Calculations with PBEsol in the unnamed code are used to answer one question: at which strain along [0001] under uniaxial stress does NiSb (NiAs type) reach a Fermi velocity of 5.88 ×10⁵ m/s, within 0.03 ×10⁵ m/s? Not every setting can be computed. The runs are limited to -3, -1.5, 0, +1.5 and +3 %.

We start at +3 %. The result is 6.49 ×10⁵ m/s. The first setting tried was the outermost one available. The value it produced was too high. Only one direction is left open. The next run uses +1.5 % and returns 6.33 ×10⁵ m/s. From the last two points, a straight line predicts the target at roughly -2.7 %. At -3 %, the nearest available setting, we get 5.88 ×10⁵ m/s. This meets the target of 5.88 ×10⁵ m/s within the tolerance. The search took three runs.

Here are all the runs from this text, set out in order. The first row is the first run made.

| strain (%) | mean Fermi velocity (×10⁵ m/s) |
|---|---|
| 3 | 6.49 |
| 1.5 | 6.33 |
| -3 | 5.88 |